**Screening point defects in crystals that contain aluminium by maximum gap near the Fermi level**

Which of these 10 point defects in crystals that contain aluminium has a maximum gap near the Fermi level of 1.19 eV, to within 0.04 eV? We find out by calculating candidates one after another with PBE in GPAW 26.7.0.

The distance to the site's neighbours for each candidate is already known from earlier calculations:

```
candidate  crystal structure                      defect  mean distance to neighbours (Å)
AlGa2As3                P3m1  Te-doped, cell of 24 atoms                            2.730
Al4C3                   R-3m  Sn-doped, cell of 28 atoms                            2.075
Al2GaBAs4                 Pm  Ge-doped, cell of 32 atoms                            2.582
AlCuS2                 I-42d  Cl-doped, cell of 32 atoms                            2.956
GaAlP2                 P-4m2  Mg-doped, cell of 32 atoms                            2.503
Al4SbAsP2              P-42m  Ge-doped, cell of 32 atoms                            2.499
AlBAs2                 P-4m2                    12.5% Si                            2.441
Al2Ga3As5                R3m  Bi-doped, cell of 30 atoms                            2.688
InAlN2                  P3m1  Sc-doped, cell of 36 atoms                            2.073
ScTa2AlO8               Imm2   P-doped, cell of 36 atoms                            2.408
```

Earlier work on point defects in crystals that contain aluminium gives a useful rule of thumb: larger distance to the site's neighbours, mostly smaller maximum gap near the Fermi level. That is what steers the next pick.

First up is P-doped ScTa2AlO8, with a maximum gap near the Fermi level of 0.76 eV. The result is below target, so a smaller distance to the site's neighbours is called for. Sn-doped Al4C3 has 2.075 Å and comes out at 1.11 eV. A linear estimate from the last two points lands at about 1.999 Å for distance to the site's neighbours. The closest remaining candidate is Sc-doped InAlN2 (2.073 Å), which gives 1.24 eV. That wraps up the search. Going by the results so far and the rule we used to guide it, the crystal we want should have a distance to the site's neighbours between 2.073 Å and 2.075 Å, but none of the untried candidates falls in that range. The closest result was Sc-doped InAlN2's, at 1.24 eV.